## Finding the pressure that gives Pb3AsPO8 (R3m) a desired lattice parameter a

This section seeks the pressure at which Pb3AsPO8 (R3m) attains a lattice parameter a of 5.44 Å, to within 0.01 Å, using LDA as implemented in VASP 6.6.1. Calculations are available only at 0, 2, 4 and 8 GPa, so the answer can be given only in terms of these settings.

The first run, at 8 GPa, gives 5.34 Å. The present value is too low. Given that pressure usually shortens the lattice parameters, the appropriate step is towards 4 GPa, and the run at that setting returned 5.41 Å. A linear estimate from the two latest runs gives about 2.3 GPa for the target, and the nearest available setting, 2 GPa, produces 5.44 Å. This falls within the tolerance around the target of 5.44 Å, so the search closes after three runs.